Using rev-vdW-DF2 as run in Quantum ESPRESSO, calculations are performed for Bi2S2O (P4/nmm) at several values of the pressure until its minimum direct gap lies within 0.003 eV of 0.801 eV. For this question, the available settings are 0, 2, 4 and 8 GPa. Runs at any setting in between cannot be made.

The search begins at 0 GPa, where the result is 0.876 eV. With the first run at an extreme setting and its value too high, all remaining choices lay on one side. Of these, 2 GPa was taken next. Its result was 0.832 eV.

Drawing a straight line through the last two runs places the target near 3.4 GPa. The closest setting that can be used is 4 GPa, and there the result is 0.800 eV. This result lies close enough to the target, so no further runs are needed.